**Dependence of the in-plane stress of NbN (WC type) on biaxial strain in the (11-20) plane**

For NbN (WC type), the aim is an in-plane stress of -8.34 GPa within 1.00 GPa, reached by varying the biaxial strain in the (11-20) plane. The runs use PBEsol in the unnamed code. Calculations are available only at the settings -2, -1, +1 and +2 %.

The search begins at +1 %, where the result is 7.23 GPa.

The value obtained so far is too high. Since more stretching needs more tensile stress, the next run uses -2 %, which gives -15.33 GPa.

Following a straight line through the two latest results leads to about -1.1 %. The nearest setting, -1 %, produces -7.79 GPa.

The target of -8.34 GPa is thereby met within the tolerance, and the search ends after three runs.

The table below collects the runs described above in chronological order.

```json
[
  {"strain (%)": 1, "in-plane stress (GPa)": 7.23},
  {"strain (%)": -2, "in-plane stress (GPa)": -15.33},
  {"strain (%)": -1, "in-plane stress (GPa)": -7.79}
]
```